**Finding the biaxial strain in the (0001) plane that gives Si6Ge5C (P3m1) the wanted mean nearest-neighbour distance**

The question here is which biaxial strain in the (0001) plane gives Si6Ge5C (P3m1) a mean nearest-neighbour distance of 2.3184 Å, within 0.0010 Å, and we settled it with GFN1-xTB calculations in tblite 0.8.0. Calculations are available only at -0.8, 0, +0.8 and +1.6 %, so the answer is limited to these settings.

A first calculation at 0 % yields 2.3262 Å.
So far the result is too high. Because stretching a crystal usually moves its atoms apart, the search continued with −0.8 % and obtained 2.3180 Å.
With 2.3180 Å at −0.8 %, the target of 2.3184 Å is met, and the search ends after two runs.